**Biaxial strain in the (111) plane required for a target density in FeSi (P2_13)**

For FeSi (P2_13), runs with PBEsol in VASP were used to locate the biaxial strain in the (111) plane that gives a density of 6.392 g/cm³ ± 0.020 g/cm³. Results exist for the settings -1, 0, +1 and +2 % only. Intermediate settings were not computed.

The first run, at 0 %, gives 6.518 g/cm³.

As stretching a crystal usually lowers its density, and the value obtained so far was too high, the search continued with +2 %. The result was 6.333 g/cm³.

A linear estimate from the last two results places the target near +1.4 %. The closest setting, +1 %, gives 6.425 g/cm³.

Between the adjacent settings +1 % and +2 % the result passes 6.392 g/cm³, but neither setting gives a value within the tolerance. The best available is +1 %, which gives 6.425 g/cm³. Interpolating linearly between the two suggests that the target would be reached near +1.4 %.

For reference, every run described above is collected in the table below, in chronological order.

| strain (%) | density (g/cm³) |
|---|---|
| 0 | 6.518 |
| 2 | 6.333 |
| 1 | 6.425 |